This page records a search among 14 crystals that contain oxygen for a band gap of 1.73 eV, within 0.20 eV. Each candidate is calculated in turn with LDA in CP2K 2026.2. Prior to these calculations, the structures were relaxed with PBEsol.

Known values of mean atomic mass for all candidates are given in the following table.

```
candidate  structure  mean atomic mass (u)
AlPO4         P3_121                    20
RbYSn2O6       I-42m                    51
BiVO4         I4_1/a                    54
KLaTiO4       P4/nmm                    41
NiBiO3           R3c                    63
ZrTiGe2O6       I4mm                    38
MnFeSO           R3m                    40
YNiO3           R-3c                    39
ScAl2BiO6      I-42m                    40
LaYScBiO6         Pm                    58
GeCN2O          P2_1                    26
Na4TiP2O9       Cmme                    22
CsHSO4        P2_1/c                    33
Sc2AlBiO6      P-6m2                    42
```

The candidates were chosen with the help of a trend seen in earlier results for crystals that contain oxygen: where the mean atomic mass is higher, the band gap is mostly smaller.

CsHSO4 is calculated first, and its band gap comes out as 5.38 eV.

The result is above the target. LaYScBiO6, whose mean atomic mass is higher (58 u), is calculated next, and 1.81 eV is obtained.

This crystal is therefore the one that was sought, and the search ends after two runs.